The shear strain between [110] and [001] giving GaAs (zinc blende) a band gap of 1.49 eV (within 0.04 eV) is sought. Each run uses PBE0@PBE in GPAW 26.7.0. Input structures: relaxed with PBEsol. Runs are available only at 0, +2.25, +4.5 and +6.75 %.

Initial setting +6.75 %, result 1.04 eV.

Result of the first run is below the target. That run already sat at the limit of the range, so the search can only move one way. +4.5 % gives 1.48 eV. This is within the tolerance around the target of 1.49 eV, so the search ends here after two runs.